Screening crystals that contain tungsten for a required shear modulus

This search covers 14 crystals that contain tungsten. The goal is a shear modulus of 166.6 GPa within 4.0 GPa, and candidates are calculated one after another using PET-OMAD-S in UPET 0.3.1. From earlier calculations, the formation energy of each candidate is already known:

```
candidate  structure  formation energy (eV/atom)
Ta3WN4         P-3m1                       -1.05
TaW3Si8         C2/m                       -0.45
Ti2WMoSi8       C222                       -0.58
Nb3W2           Fmmm                       -0.01
Ti2Ta4WC7         Cm                       -0.69
HfWN2             Cm                       -0.98
AlWMo2      P4_2/mmc                       -0.17
HfNbWC3         P3m1                       -0.54
HfWSiC          Pmmm                        0.29
Nb2W3           Fmmm                       -0.01
NbW3            P2/m                       -0.03
WMoSi2Ge2       P4mm                       -0.31
W2C        CdI2 type                       -0.01
WMoAs2P2          Cm                       -0.33
```

We rely on a trend seen earlier for crystals that contain tungsten: where the formation energy is higher, the shear modulus is mostly lower. This helps decide which candidate comes next.

The calculation for AlWMo2, our first candidate, returns 133.4 GPa.

That is below the target, so the next candidate should have a lower formation energy: TaW3Si8, whose formation energy is -0.45 eV/atom. It gives 157.1 GPa.

The last two results, joined by a straight line, indicate a formation energy of about -0.56 eV/atom. The next candidate is therefore Ti2WMoSi8, whose formation energy of -0.58 eV/atom is closest, and the calculation gives 119.0 GPa.

The result for Ti2WMoSi8 moved away from the target, against the rule of thumb, so formation energy is not all that counts. The search continues. Since the value is too low, the next choice is HfWN2, whose formation energy of -0.98 eV/atom is lower. It yields 168.8 GPa.

This crystal meets the target of 166.6 GPa within the tolerance, so it is the one we were looking for, found after four runs.